The question addressed here is which of 10 crystals that contain rubidium has a maximum zone-centre phonon frequency without LO shift of 175.3 cm⁻¹, within 30.0 cm⁻¹. The maximum zone-centre phonon frequency without LO shift is calculated with SevenNet-0+D3(BJ) in SevenNet for one candidate at a time. As a starting point, the table below collects the mean nearest-neighbour distance of each candidate, as obtained in earlier calculations.

| candidate | structure | mean nearest-neighbour distance (Å) |
|---|---|---|
| RbLuSe2 | R-3m | 2.9627 |
| RbBF4 | Cmcm | 1.6521 |
| RbCdHCO3 | P-6m2 | 1.6944 |
| RbLiMn3O6 | C2 | 2.0181 |
| RbKBi2F8 | P2/m | 2.3914 |
| Rb2BaMgP2O8 | P-3m1 | 1.8600 |
| Rb2PdF6 | Fm-3m | 2.1938 |
| RbNaF2 | R-3m | 2.5044 |
| RbKMnF4 | I4mm | 2.2842 |
| RbKSn2O3 | R-3m | 2.3337 |

Previous results for crystals that contain rubidium suggest an opposing trend: where the mean nearest-neighbour distance is larger, the maximum zone-centre phonon frequency without LO shift is mostly lower, and the search draws on this.

Starting with Rb2BaMgP2O8, the calculation gives a maximum zone-centre phonon frequency without LO shift of 1072.6 cm⁻¹. With the value too high, the next choice is RbNaF2, which has a larger mean nearest-neighbour distance of 2.5044 Å and gives 279.9 cm⁻¹. Since this is too high, a crystal with a larger mean nearest-neighbour distance is taken next: RbLuSe2, with a mean nearest-neighbour distance of 2.9627 Å, which gives 166.6 cm⁻¹. The search therefore ends with this crystal, which matches the target of 175.3 cm⁻¹ after three runs.